### Matching a target minimum direct gap within a set of crystals with the zinc-blende structure

We searched 11 crystals with the zinc-blende structure for a minimum direct gap of 4.095 eV (within 0.100 eV). The minimum direct gap of each candidate was computed in turn with optB86b-vdW in VASP 6.6.1. For guidance we list the known mean atomic mass of each candidate:

```
candidate  mean atomic mass (u)
InP                        72.9
CdTe                      120.0
ZnTe                       96.5
LiCl                       21.2
GaAs                       72.3
AlSb                       74.4
CdSe                       95.7
AlN                        20.5
CuBr                       71.7
AlAs                       51.0
ScN                        29.5
```

Earlier work on crystals with the zinc-blende structure shows that their mean atomic mass and minimum direct gap mostly move in opposite directions: a higher mean atomic mass tends to mean a smaller minimum direct gap. This informs our choice.

We begin with ZnTe, whose minimum direct gap comes out at 1.107 eV.

Being below the target, this calls for a candidate with a lower mean atomic mass. AlAs, at 51.0 u, gives 1.859 eV.

The result falls short of the target, which points to a lower mean atomic mass. We therefore take AlN (20.5 u) and obtain 4.144 eV.

This is close enough to 4.095 eV to satisfy the tolerance, and we take this crystal as the result.